This search aims to find the pressure at which TaInAg2O5 (P4mm) attains a density of 8.53 g/cm³, to within 0.05 g/cm³, using r2SCAN calculations in VASP 6.6.1. Runs were possible at 0, 5, 10 and 15 GPa and at no other settings, which limits the question to these points.

We begin at 0 GPa, which yields 7.56 g/cm³. The value so far was too low. Because pressure raises the density, the next run used 10 GPa, which gave 8.22 g/cm³. Drawing a straight line through the last two results places the target near 14.7 GPa. The run at 15 GPa, the nearest possible setting, gives 8.51 g/cm³. This lies within the tolerance, so the search ends here.